The question is at which biaxial strain in the (0001) plane the density of HfWN2 (P-6m2) reaches 15.250 g/cm³, within 0.040 g/cm³. I answer it with r2SCAN calculations in VASP 6.6.1. The protocol allows runs at -2.4, -1.2, 0, +1.2 and +2.4 % and at no other settings.

Run 1 is at 0 %. It gives 15.032 g/cm³. So far the value is too low. It is known that stretching a crystal usually lowers its density. I therefore choose -2.4 % as the next setting and obtain 15.518 g/cm³. From a straight line through the last two results, I expect the target near -1.1 %. At -1.2 %, the nearest setting I can use, the result is 15.263 g/cm³. That meets the target of 15.250 g/cm³ within the tolerance, and the search ends after three runs.

The table below lists all runs described above, in the order in which I made them.

| strain (%) | density (g/cm³) |
|---|---|
| 0 | 15.032 |
| -2.4 | 15.518 |
| -1.2 | 15.263 |